We now seek, among 10 films with (0001) faces that contain cobalt, a crystal with a work function of 4.971 eV, allowing 0.020 eV. The work function is obtained with PBE in the unnamed code for one candidate after another. Previous calculations provide the mean nearest-neighbour distance for all candidates. They are shown in the table that follows.

```
candidate      crystal structure                     film  mean nearest-neighbour distance (Å)
Fe3Co2(0001)                R-3m                    4.1 Å                               2.3036
Co5Ni2(0001)                   –  14 Å, Ni at the surface                               2.4644
Fe3CoPd(0001)                  –   8 Å, Pd at the surface                               2.4362
TiCoO3(0001)                 R-3                    9.3 Å                               1.8989
Co3Mo(0001)             P6_3/mmc                    6.1 Å                               2.4752
Co3W(0001)              P6_3/mmc                    6.1 Å                               2.4806
Fe2Co5(0001)                   –  14 Å, Fe at the surface                               2.4717
Co5Ag2(0001)                   –  14 Å, Ag at the surface                               2.4553
Fe3CoNi(0001)                  –   8 Å, Ni at the surface                               2.3841
Co(0001)                     hcp                   14.1 Å                               2.4436
```

In earlier results for films with (0001) faces that contain cobalt, the crystals whose mean nearest-neighbour distance is larger mostly have a work function that is larger. This trend guides the choice. Starting with Co5Ni2(0001), we find a work function of 4.887 eV. This is too low, so the next candidate should have a larger mean nearest-neighbour distance: Co3W(0001), with a mean nearest-neighbour distance of 2.4806 Å. It gives 5.059 eV. Since the value is too high, the next candidate is Fe2Co5(0001), with a smaller mean nearest-neighbour distance of 2.4717 Å. Its result is 4.933 eV. To bring the value up, we move to a larger mean nearest-neighbour distance and take Co3Mo(0001), at 2.4752 Å. The calculation gives 4.981 eV. This crystal is therefore the one we were looking for.